I looked for the share of O replaced by N at which SnSiO4 (Cmmm) has a gap between filled and empty levels of 0.66 eV, allowing 0.05 eV either way, using PBEsol in GPAW 26.7.0. The calculations used crystal structures that had previously been relaxed with r2SCAN. Runs are possible only at the following settings: 0, 6.25, 12.5 and 25 %.

The first run, at 25 %, gave 0.51 eV.

12.5 % was tried next, because the first run, made at the end of the range of settings, gave a value that was too low and left candidates on one side only. It gave 0.64 eV. The target is therefore reached at 12.5 %, where the value is 0.64 eV. This required two runs.